The question addressed here is which of 11 crystals that contain silicon has a band gap of 4.723 eV, within 0.200 eV. The band gap is calculated for one candidate at a time with RPBE in SIESTA 5.4.2. The atomic positions and cell shapes were taken from earlier relaxations carried out with LDA. The mean atomic mass of each candidate is already known and is listed in the following table.

```
candidate    structure  mean atomic mass (u)
TiTaSi4         P2_1/m                  56.9
Ti3Pd3Si2Ge      P-62m                  65.7
Ti3Co3Si2Ge      P-62m                  49.9
TiSi2O6           C222                  22.2
Si5GeN8             Pm                  23.2
Si2GeO6           C222                  25.0
Si7PbC8           P3m1                  31.2
SiGeN2O           P2_1                  28.9
MgSiO3            C2/m                  20.1
Ti3Ir3Si2Ge      P-62m                  94.3
SiGe3N4O2           P1                  33.4
```

Among crystals that contain silicon, previous calculations indicate that a higher mean atomic mass generally accompanies a smaller band gap. The search is directed accordingly. The search begins with SiGeN2O, for which the calculation gives 4.235 eV. Since the value falls short of the target, the search turns to a crystal with a lower mean atomic mass, namely Si5GeN8 (23.2 u). The result is 4.186 eV. The calculation for Si5GeN8 departs from the target rather than approaching it. This indicates that other factors besides the mean atomic mass play a part. The search goes on. As the result is too low, MgSiO3 is chosen next, its mean atomic mass of 20.1 u being lower. It produces 4.843 eV. This crystal thus satisfies the condition of the search, which ends here.